We search 17 crystals of four elements for a mean nearest-neighbour distance of 2.39 Å, within 0.04 Å, calculating one candidate at a time with MACE-MPA-0 in MACE. The table below gives the mean atomic mass of each candidate, which is already known.

```
candidate           mean atomic mass (u)
ZrHf2NbSi4 (Pmmm)                  81.68
KIn2SbC (P4mm)                     80.50
FeRuSb2O6 (C2/m)                   49.64
LuYAl2O6 (R32)                     41.38
Na2Pt4Se3S3 (Cm)                   96.62
LiAu2Sn2Pb (R3m)                  140.92
Ba3Ge2B6O16 (P-1)                  32.52
K2CdSe2O6 (R-3m)                   40.41
Sr2CaOsO6 (Fm-3m)                  50.15
Zr2AuIrSn2 (R3m)                  134.84
Nb2W2C3N (Fmm2)                    75.44
ZrAlSiC (P4/mmm)                   39.58
TiCdB2O6 (R-3)                     27.79
Al3Ga2AsP4 (Imm2)                  41.92
Sr2ZrHfO6 (P4/mbm)                 54.09
TiNbSi2Ge2 (C2)                    57.03
NiPtSiGe (P4mm)                    88.62
```

Since earlier results for crystals of four elements show that a higher mean atomic mass mostly comes with a larger mean nearest-neighbour distance, we choose the next candidate with this in mind.

For the first candidate, Zr2AuIrSn2, the calculation gives 2.73 Å. That is too high, so the next candidate should have a lower mean atomic mass: Na2Pt4Se3S3, with 96.62 u, which gives 2.50 Å. Taking the last two results as points on a straight line places the target at a mean atomic mass near 78.34 u. With 80.50 u, KIn2SbC is the nearest remaining candidate. It gives 2.60 Å. With KIn2SbC, the value moved away from the target instead of towards it, which shows that the mean atomic mass is not the only factor. We continue the search. Since the result is above the target, we turn to a crystal with a lower mean atomic mass, namely TiNbSi2Ge2 (57.03 u). It gives 2.62 Å. The result for TiNbSi2Ge2 does not follow the expected trend and lies further from the target. So the mean atomic mass is not all that counts, and the search goes on. Since the result is above the target, we turn to a crystal with a lower mean atomic mass, namely ZrAlSiC (39.58 u). It gives 2.41 Å. The search is thus finished after five runs, since this crystal is the one we set out to find.